**Search for a specified band gap in crystals that contain zirconium**

Which of 15 crystals that contain zirconium has a band gap of 4.304 eV, within 0.200 eV? We answer this by calculating the band gap of one candidate after another with revTPSS in VASP.

The following table lists the mean nearest-neighbour distance of the candidates, taken from earlier calculations.

```
candidate             structure  mean nearest-neighbour distance (Å)
Zr2AlC                 P6_3/mmc                                 2.48
BaSrZr2O6                   R3m                                 2.26
Ba2ZrSnO6                 Fm-3m                                 2.26
ZrTaC                      P3m1                                 2.22
ZrHfTi2Si4Ge4              C222                                 2.62
ZrTe                zinc blende                                 2.80
Zr2VC3                    P-3m1                                 2.24
ZrC                    P6_3/mmc                                 2.24
ZrTiPb2O6                P4/mmm                                 2.16
KScZr2O6                   Amm2                                 2.11
ZrTiPb2O6                  P4mm                                 2.09
Zr3Mo2Si3              P6_3/mcm                                 2.67
SrZrO3         cubic perovskite                                 2.25
ZrHfSi2O8                   I-4                                 1.74
SrZrN2                     R-3m                                 2.37
```

Among crystals that contain zirconium, a larger mean nearest-neighbour distance mostly goes with a smaller band gap, according to earlier results. The search uses this trend.

ZrTaC is calculated first and gives a band gap of 0.000 eV.

Being below the target, the result calls for a smaller mean nearest-neighbour distance. The next candidate, ZrHfSi2O8 at 1.74 Å, gives 4.405 eV.

It is the crystal that was looked for, and the search ends here.